# Finding the pressure at which MgZn2SnO4 (P-42m) reaches a given lattice parameter c

The target is a lattice parameter c of 4.642 Å for MgZn2SnO4 (P-42m), within 0.010 Å, and the setting to find is the pressure. The runs used PBE in GPAW. The available settings for runs are 0, 4, 8 and 12 GPa, and no others.

The first setting is 0 GPa. The result is 4.747 Å. The value so far is too high. Since pressure usually shortens the lattice parameters, the next run was 4 GPa, which gave 4.678 Å.

Since the last step helped but not enough, the next setting is 8 GPa, which gives 4.615 Å. The search ends without a setting inside the tolerance. 4 GPa and 8 GPa are neighbours, and 4.642 Å falls between their results, yet both miss it. 8 GPa comes closest with 4.615 Å. Interpolating linearly between the two gives about 6.3 GPa for 4.642 Å.